## Finding the biaxial strain in the (100) plane that gives WMoSeS3 (Cm) a chosen band gap

For WMoSeS3 (Cm), the band gap depends on the biaxial strain in the (100) plane. The search seeks a band gap of 0.75 eV, within 0.01 eV. The calculations use VASP with r2SCAN+rVV10. Before the calculations, all structures were relaxed with r2SCAN+D3(BJ). The possible settings are -0.75, 0, +0.75 and +1.5 %. Values between them were not calculated.

A first calculation at 0 % yields 0.94 eV.

The value is too high. With only one run, the direction is unclear. A run at +0.75 % gives 0.86 eV.

A linear estimate from the last two runs puts the target near +1.78 %. The closest setting is +1.5 %, which gives 0.75 eV.

The value is within the tolerance of the target, so the search stopped.